### Identifying which of the crystals that contain tungsten meets a set transverse speed of sound

This search looked for a crystal among 8 crystals that contain tungsten whose transverse speed of sound was 3.4 km/s to within 0.1 km/s. Each candidate was calculated separately with SevenNet-0 in SevenNet 0.13.0. The following values of volume per atom, one per candidate, came from earlier calculations.

| candidate | volume per atom (Å³) |
|---|---|
| TaWMo2 (Heusler) | 16.47 |
| W2MoSi6 (Fmmm) | 13.68 |
| NbCo4W (F-43m) | 12.47 |
| WMoN2 (Pmm2) | 10.41 |
| CrCo10W (Cm) | 11.17 |
| HfWN2 (P-6) | 11.52 |
| TiNb2Co8W (P3m1) | 12.47 |
| WMo2N3 (P6_3/mmc) | 10.25 |

In earlier results for crystals that contain tungsten, a lower transverse speed of sound was mostly found where the volume per atom was larger. This trend guided the search.

The first calculation, for HfWN2, gave 1.9 km/s.

The value was too low. The search moved to a smaller volume per atom with WMoN2 (10.41 Å³), which gave 2.7 km/s.

To bring the value up toward the target, WMo2N3 was taken next for its smaller volume per atom of 10.25 Å³. The result was 3.4 km/s.

This crystal met the tolerance, and the search ended with it. In total, three runs were made.